For HgI (I4/mmm), the task is to find the biaxial strain in the (001) plane at which the minimum direct gap equals 2.76 eV to within 0.01 eV. The runs below are HSE06+D3 calculations done in VASP 6.6.1. Calculations are available at -3, -2, -1 and 0 % and at no other settings.

The first run, at −1 %, gives 2.71 eV. That is too low. To find out which way to move, a second run at −2 % is needed. It gives 2.67 eV. If we draw a straight line through the last two results, it meets the target at roughly +0.2 %. We use the closest setting, 0 %, and obtain 2.76 eV. With this result close enough to 2.76 eV, the search ends after three runs.